For a set of 12 crystals that contain sodium, a candidate with a band gap of 5.443 eV, within 0.100 eV, was sought. The calculations were performed with GPAW and HSE06@PBE, one candidate at a time. All calculations were performed on geometries previously relaxed with PBEsol. Values of the mean atomic mass, available for all candidates beforehand, are collected below.

| candidate | structure | mean atomic mass (u) |
|---|---|---|
| KNaSe | half-Heusler | 47.02 |
| RbNaMgF4 | P4/mmm | 29.82 |
| NaMgHCl2 | P2/m | 23.84 |
| NaLiZnS2 | I-4m2 | 31.89 |
| NaYO2 | R-3m | 35.97 |
| NaLi3Ga4S8 | P-4 | 36.20 |
| Na2IBrO6 | Cm | 34.88 |
| Na2AgI3 | P-3m1 | 89.09 |
| BaNa4S2Cl2 | P4/mmm | 40.48 |
| Cs2NaAlCl6 | Fm-3m | 52.85 |
| Na5InSe2S2 | P2_1 | 45.18 |
| NaNbSe2 | P6_3/mmc | 68.46 |

Candidates were selected with the help of earlier results for crystals that contain sodium, which show that a higher mean atomic mass mostly coincides with a smaller band gap. A value of 5.122 eV was obtained for the first candidate, Na2IBrO6. The value being below the target, the next candidate was NaLiZnS2, which has a lower mean atomic mass (31.89 u). It gave 3.132 eV. With NaLiZnS2, the result departed from the target despite the rule of thumb, so the mean atomic mass is evidently not decisive on its own. The search was then continued. Since the value fell short of the target, NaMgHCl2, with a lower mean atomic mass of 23.84 u, was calculated next, yielding 5.399 eV. With this value, the crystal sought was found, and no further candidates were examined.